## Which of the crystals that contain indium has the wanted mean nearest-neighbour distance?

This search goes through 14 crystals that contain indium, calculating one mean nearest-neighbour distance at a time with MACE-MPA-0 in MACE 0.3.16, until one comes within 0.04 Å of 3.00 Å.

Here are the candidates with their mean atomic mass, which is known in advance.

| candidate | mean atomic mass (u) |
|---|---|
| InBiSbAs (R3m) | 130.1 |
| In6Sb5As (Cm) | 114.4 |
| InNiAg (P3m1) | 93.8 |
| AlIn4P5 (R3m) | 64.1 |
| LuIn2N3 (Immm) | 74.4 |
| CaLiInF6 (P-31c) | 30.6 |
| InAg (P-3m1) | 111.3 |
| In2CdSe4 (spinel) | 94.0 |
| Sc2GaInN4 (I-4m2) | 41.3 |
| YAl2InO6 (R32) | 35.4 |
| TiInF4 (P-43m) | 39.8 |
| In2BAs3 (Imm2) | 77.5 |
| ZnAl6In3 (P1) | 57.2 |
| Ga3InSb2AsP (Cm) | 84.2 |

Among crystals that contain indium, earlier results suggest that the mean nearest-neighbour distance is mostly larger when the mean atomic mass is higher. The search makes use of this trend.

1. The search starts with CaLiInF6, which gives 2.11 Å.
2. Too low. The next choice is InAg, with a higher mean atomic mass of 111.3 u, and it yields 2.95 Å.
3. From a linear estimate, a mean atomic mass of about 116.1 u should hit the target. Of the remaining crystals, In6Sb5As is closest at 114.4 u, and its result is 2.80 Å.
4. The result for In6Sb5As moved away from the target, against the rule of thumb. So the mean atomic mass is not all that counts. The search goes on. Since the result is below the target, we look for a higher mean atomic mass. InBiSbAs, at 130.1 u, gives 2.98 Å.

The search ends here, as this crystal matches what we were looking for.